### LiF (rock salt): finding the isotropic strain that gives the wanted pressure

The question is at what isotropic strain the pressure of LiF (rock salt) reaches 4.6 GPa, to within 0.6 GPa. It is answered by calculations with PBE in the unnamed code. For reference, the available settings are -3, -2.5, -2, -1, -0.5, +0.5, +1, +1.5 and +2.5 %, and no others.

At +0.5 % the calculation returns -1.0 GPa.

-2 % was chosen next because compressing the lattice raises the pressure and the last value was too low. It comes out at 4.6 GPa.

This meets the target of 4.6 GPa to within the tolerance, and the search ends.